## Candidates from crystals of space group P4/mmm that contain molybdenum with a prescribed elastic constant C11

Which of 8 crystals of space group P4/mmm that contain molybdenum has an elastic constant C11 of 323 GPa within 7 GPa? To answer this, candidates were calculated one after another using PET-OMAD-S as implemented in UPET 0.3.1.

The table below gives the formation energy of each candidate, taken from earlier calculations.

```
candidate  formation energy (eV/atom)
AlMoN2                          −0.63
TaNbMo2                         −0.14
TaMoN2                          −0.70
TiMoN2                          −1.10
MoSiN2                          −0.02
Ti2Al5Mo                        −0.31
HfMoN2                          −1.11
ZrMoN2                          −1.10
```

For crystals of space group P4/mmm that contain molybdenum, earlier calculations indicate that the elastic constant C11 is mostly lower where the formation energy is higher. This relation informed the order in which candidates were examined. Starting with TiMoN2, the calculated elastic constant C11 is 438 GPa. The value lies above the target. The next candidate, TaMoN2, has a higher formation energy of −0.70 eV/atom and yields 454 GPa. The calculation for TaMoN2 runs counter to the rule of thumb, indicating that factors other than the formation energy also play a role. Being above the target, this result points to a higher formation energy. TaNbMo2, with −0.14 eV/atom, was therefore calculated next and gives 319 GPa. This crystal meets the requirement, and no further candidates were examined.